Among 12 crystals that contain zirconium, one with a longitudinal speed of sound of 7.7 km/s, within 0.1 km/s, is sought. Calculations use PET-MAD-S 1.6 in UPET 0.3.1, one candidate per run.

Known mean atomic mass for all candidates is listed below.

| candidate | mean atomic mass (u) |
|---|---|
| Zr2VCN2 (P3m1) | 45.57 |
| ZrAl2 (cubic Laves) | 48.40 |
| ZrAg (R-3m) | 99.55 |
| ZrTi2VSi8 (Amm2) | 38.55 |
| ZrTiPt2Si4 (Pm) | 80.20 |
| ZrTaV4 (Pmma) | 79.32 |
| ZrSi3Ge4 (Cm) | 58.25 |
| ZrMo3N4 (P-6m2) | 54.39 |
| Zr2TaNbN4 (P-6m2) | 64.04 |
| ZrSi3Ge2N8 (Pm) | 30.91 |
| ZrZn3 (Cu3Au type) | 71.84 |
| ZrW3O8 (P1) | 64.23 |

For crystals that contain zirconium, earlier results link a higher mean atomic mass to a lower longitudinal speed of sound in most cases. This trend guides which candidate comes next.

1. ZrZn3 is calculated first and gives 4.9 km/s.
2. ZrTi2VSi8 follows, chosen for its lower mean atomic mass of 38.55 u. Result: 7.7 km/s.

The result lies within the tolerance, so the search stops at this crystal.